## Searching films that contain silicon for a target ionisation energy

Here the question is which of 12 films that contain silicon gives an ionisation energy of 4.88 eV. A deviation of 0.20 eV is allowed. The ionisation energy is calculated candidate by candidate, using RPBE in GPAW. A separate method was used for the structures. They were relaxed with PBEsol first.

We start from known values. Earlier calculations give the band gap of all candidates, listed here.

```
candidate,crystal structure,film,band gap (eV)
Mg2Si(110),antifluorite,4.5 Å,0.60
SnGeSiC(11-20),P3m1,7.4 Å,0.32
SiC(10-10),wurtzite,"10.7 Å, H-capped",2.77
SiO2(0001),P3_221,9.1 Å,3.89
NaAlSi(100),P4/nmm,4.1 Å,0.42
TiSiC2(11-20),P3m1,9.7 Å,0.96
TiSiO4(001),P2_1,4.8 Å,0.87
TaSi3C4(11-20),P3m1,6.3 Å,0.46
Si2GeSn(11-20),P3m1,"8.1 Å, H-capped",1.43
Si3Sn(010),Fmm2,"14.4 Å, H-capped",0.66
SiC2(11-20),P-3m1,4.4 Å,0.19
SnSiO4(100),I-4,10.5 Å,2.71
```

The choice is guided by earlier results. In films that contain silicon, the band gap and the ionisation energy mostly rise together. A larger band gap points to a higher ionisation energy. SiO2(0001) is calculated first. The result is 8.02 eV. The result is above the target. A crystal with a smaller band gap is needed. Si2GeSn(11-20) has a band gap of 1.43 eV, and it gives 4.69 eV. That is close enough to 4.88 eV. So this crystal is the answer. It took two runs.